Which of 13 crystals that contain copper has a volume per atom of 12.60 Å³, within 0.60 Å³? The volume per atom is calculated with PBEsol in GPAW 26.7.0 for one candidate at a time. The table lists the mean atomic mass of each candidate, known beforehand.

| candidate | mean atomic mass (u) |
|---|---|
| CaCuS2 (P4/mmm) | 41.9 |
| CuRh (P-3m1) | 83.2 |
| Al3Cu2 (Immm) | 41.6 |
| Cu3AgO2 (R-3m) | 55.1 |
| SrCu2Ge2 (I4/mmm) | 72.0 |
| LaCu2Si (R-3m) | 73.5 |
| BaSrCu4O4 (I-4m2) | 54.3 |
| TiAlCuPt (F-43m) | 83.4 |
| Cs2TiCu2Se4 (P4_2/mcm) | 84.1 |
| CoCuSi2 (Pmc2_1) | 44.7 |
| InCuSe2 (P-4m2) | 84.1 |
| InCuTe2 (I-42d) | 108.4 |
| CoNiCu2 (Pmmm) | 61.2 |

Earlier results for crystals that contain copper show that those with a higher mean atomic mass mostly have a larger volume per atom. This guides the choice of candidates.

Starting with BaSrCu4O4, the calculation gives 15.36 Å³.

A candidate with a lower mean atomic mass should bring the value down. The next one is CoCuSi2, whose mean atomic mass is 44.7 u, and it gives 12.26 Å³.

With a target of 12.60 Å³, this crystal meets the criterion, and no further crystals are needed.